### Search over strain along [110] under uniaxial stress for a given volume per atom of Hf4CN2 (I-4m2)

The question is which strain along [110] under uniaxial stress brings the volume per atom of Hf4CN2 (I-4m2) to 13.437 Å³, with a tolerance of 0.010 Å³. It is answered with PET-OMat-S calculations in UPET. The available settings are limited to -2.25, -1.5, -0.75 and 0 %.

A first run at 0 % yields 13.564 Å³. The last result is too high. Given that stretching a crystal usually gives it more volume, the search moves to -0.75 %. This setting yields 13.514 Å³. A linear estimate based on the last two runs gives roughly -1.90 %. The next run uses -2.25 %, nearest to that, and yields 13.413 Å³. Since the results at -2.25 % and -0.75 % bracket the target, -1.5 % is chosen next and gives 13.464 Å³. The target of 13.437 Å³ lies between the results for the neighbouring settings -2.25 % and -1.5 %. Neither result is within the tolerance, so the search ends without a match. The closest is -2.25 % at 13.413 Å³, and linear interpolation places the target near -1.90 %.